At which biaxial strain in the (0001) plane does the volume per atom of GaInP2 (R3m) reach 23.365 Å³, within 0.040 Å³? We answer this with calculations using PBE in VASP. Only the following settings can be used in a run: -0.75, 0, +0.75 and +1.5 %.

The first run, at 0 %, gives 23.625 Å³.

At this point the result is too high. It is known that stretching a crystal usually gives it more volume. Applying this, the next setting is -0.75 %, and the run gives 23.358 Å³.

The result meets the target of 23.365 Å³ within the tolerance. The search stops here.